Target for this search: a minimum direct gap of 4.6 eV, within 0.1 eV, among 10 crystals that contain tellurium. The candidates are calculated one by one with HSE06 in VASP. The mean atomic mass is already known for every candidate and is listed below.

| candidate | structure | mean atomic mass (u) |
|---|---|---|
| ZnAg2SiTe4 | I-4 | 102.45 |
| BeHg2PbTe4 | R3m | 140.97 |
| Mg2CdHgTe4 | P3m1 | 109.00 |
| ZnTe | P6_422 | 96.49 |
| Ge2TeSe | R3m | 87.96 |
| AlAgTe2 | P-4m2 | 97.51 |
| TeO2 | P2_12_12_1 | 53.20 |
| GaHgSbTe | R3m | 129.92 |
| ZnCd4Te4Se | I-4m2 | 110.44 |
| Mg5TeSe4 | I4/m | 56.50 |

The choice is guided by a trend seen in earlier results for crystals that contain tellurium: where the mean atomic mass is higher, the minimum direct gap is mostly smaller.

1. For Ge2TeSe, the first candidate, the calculation gave 0.9 eV.
2. The value lies below the target. The next calculation was for TeO2, which has a lower mean atomic mass (53.20 u), and the result was 4.6 eV.

The result matches the target of 4.6 eV, so this is the crystal that was looked for. The search took two runs.